## The share of Si replaced by Sn at which VCoSi (half-Heusler) attains a chosen lattice parameter a

For VCoSi (half-Heusler), we searched for the share of Si replaced by Sn that brings the lattice parameter a to 5.759 Å, allowing a deviation of 0.020 Å, using PBE as implemented in VASP 6.6.1. Runs are available at 0, 25, 50, 75 and 100 % and at no other settings.

At 75 %, the starting point, the result is 5.711 Å.

The value lies below the target. With only one point we cannot tell the direction, so we tried 100 % next and obtained 5.806 Å.

The search ends without a match. Settings 75 % and 100 % are neighbours, and their results bracket the target of 5.759 Å without either falling within the tolerance. The closest is 100 %, with 5.806 Å. Interpolating linearly between them puts the target at roughly 88 %.